Search over the biaxial strain in the (0001) plane for a target minimum direct gap of Al3In2N5 (R3m)

At which biaxial strain in the (0001) plane does the minimum direct gap of Al3In2N5 (R3m) come to 1.113 eV, within 0.005 eV? This is determined with LDA in CP2K 2026.2. Relaxation of the structures had been carried out beforehand with PBEsol. No settings other than -1, 0, +1 and +2 % were considered in the runs.

At -1 %, the first run yields 1.015 eV.
The first run was made at the extreme setting and gave a value that is too low, so only settings on one side remain. The next run, at +1 %, gives 1.097 eV.
The direction was correct, though the target was not yet reached. At +2 %, further along, 1.113 eV is obtained.
The target is thus met within the tolerance after three runs.